Among 11 crystals of space group P-6m2, a crystal with a density of 11.05 g/cm³, within 0.10 g/cm³, was sought. The density was calculated for one candidate at a time with r2SCAN in GPAW 26.7.0. Known values of the mean atomic mass for the candidates are as follows.

\begin{tabular}{lr}
\hline
candidate & mean atomic mass (u) \\
\hline
Li6SeC & 17 \\
SrScGeH & 52 \\
Mg2CrMoN4 & 32 \\
Na4SrCS & 32 \\
CaZnO2 & 34 \\
TiNbAlC & 45 \\
Co6NiPt & 76 \\
Ba2Cu2CS & 74 \\
Zn2PH & 41 \\
AlInGe4N2 & 58 \\
Na2BrN & 35 \\
\hline
\end{tabular}

For crystals of space group P-6m2, earlier results indicate that the density tends to be higher when the mean atomic mass is higher. This was used to select the next candidate.

The first candidate is SrScGeH, with a density of 4.08 g/cm³. To raise the result, a candidate with a higher mean atomic mass was selected: Co6NiPt, with 76 u. It gives 11.03 g/cm³. With this result within the tolerance, the search is complete. It required two runs.